### Search among crystals that contain manganese for a target maximum zone-centre phonon frequency without LO shift

This page records a search among 11 crystals that contain manganese for a maximum zone-centre phonon frequency without LO shift of 230.8 cm⁻¹, within 20.0 cm⁻¹. Each candidate is calculated in turn with PET-OMat-S in UPET 0.3.1. Already available for all candidates is the mean atomic mass, as listed below.

| candidate | mean atomic mass (u) |
|---|---|
| MgMn (CsCl type) | 39.62 |
| MnFeCo3Pd3 (R-3m) | 75.86 |
| Mn3Co2PtGe6 (Cmmm) | 76.13 |
| Mn2GaCoN (P4/mmm) | 50.51 |
| MnCrC2O6 (R-3) | 22.70 |
| CaHfMn4Si4 (C2/m) | 55.07 |
| Li6MnO4 (P6_3mc) | 14.60 |
| MnFePt2 (Pmmm) | 125.24 |
| Mn6AlNiC2 (P4/mmm) | 43.93 |
| MnFe3Co2 (Cmmm) | 56.72 |
| Mn2SiO4 (spinel) | 28.85 |

Among crystals that contain manganese, a higher mean atomic mass has mostly been found together with a lower maximum zone-centre phonon frequency without LO shift in earlier results. The choice of the next candidate was guided by this. For Mn3Co2PtGe6, the first candidate, a maximum zone-centre phonon frequency without LO shift of 338.1 cm⁻¹ is calculated. With the result above the target, MnFePt2 is calculated next, as its mean atomic mass of 125.24 u is higher. This yields 236.4 cm⁻¹. The target of 230.8 cm⁻¹ is met within the tolerance, so this crystal is the one that was looked for.